Adjusting the volume per atom of RhSn (P2_13) by varying the pressure

The task is to find the pressure at which RhSn (P2_13) has a volume per atom of 16.599 Å³, allowing a deviation of 0.020 Å³. To do so, we perform calculations with PBEsol in VASP. It should be kept in mind that runs are possible at 0, 1.5, 3 and 4.5 GPa and at no other settings.

At 0 GPa, the calculated value is 16.880 Å³. Our result is too high, and we use what is known to decide the next step. As pressure lowers the volume per atom, the appropriate setting is 1.5 GPa. With it we obtain 16.733 Å³. The last two runs define a straight line, which crosses the target at approximately 2.9 GPa. At the nearest available setting, 3 GPa, we obtain 16.595 Å³. The value agrees with the target of 16.599 Å³ within the tolerance, which concludes the search after three runs.

The following table summarizes the runs discussed so far, arranged in the sequence in which they were performed.

```
pressure (GPa)  volume per atom (Å³)
0                             16.880
1.5                           16.733
3                             16.595
```